To find a crystal among 12 crystals that contain chlorine whose band gap is 0.80 eV, within 0.20 eV, we run PBEsol calculations in VASP for one candidate at a time.

Earlier calculations give the formation energy for every candidate, as listed in the following table.

| candidate | formation energy (eV/atom) |
|---|---|
| Ca2Cl3F (Pmn2_1) | -2.7723 |
| Cs2InCuCl6 (P-3m1) | -1.4054 |
| Sr2Cu3Cl2O4 (I4/mmm) | -1.5779 |
| Li2BrCl (P3m1) | -1.7547 |
| CsK3Pd2Cl8 (Fmmm) | -1.4233 |
| Cs2NaCl3 (P-3m1) | -1.9038 |
| Rb3Ca2Cl7 (I4/mmm) | -2.2348 |
| Rb4I3Cl (Pm-3m) | -1.6956 |
| La2Br3Cl3 (P-3) | -2.3451 |
| Cs2SnBr3Cl3 (Fmm2) | -1.5005 |
| BeCdNCl (P3m1) | -0.3229 |
| CsRbAgSbCl6 (F-43m) | -1.3178 |

In earlier results for crystals that contain chlorine, the formation energy and the band gap mostly move in opposite directions, those with a higher formation energy having a smaller band gap. We follow this trend in choosing.

1. The first candidate is La2Br3Cl3, and its band gap comes out as 3.55 eV.
2. The value lies above the target, so the next candidate should have a higher formation energy. We choose CsK3Pd2Cl8 (-1.4233 eV/atom) and obtain 1.58 eV.
3. From a linear estimate based on the last two candidates, a formation energy of about -1.0583 eV/atom should meet the target. The nearest remaining crystal is CsRbAgSbCl6, with -1.3178 eV/atom, and its result is 1.11 eV.
4. Since the result is too high, we move to BeCdNCl, whose formation energy of -0.3229 eV/atom is higher. Its result is 0.47 eV.

A search of this kind can end without a result, and this one did. The rule that steered the search, together with the values already obtained, places the wanted formation energy between -1.3178 eV/atom and -0.3229 eV/atom. None of the remaining candidates lies in that interval, and the closest result, 1.11 eV, belonged to CsRbAgSbCl6.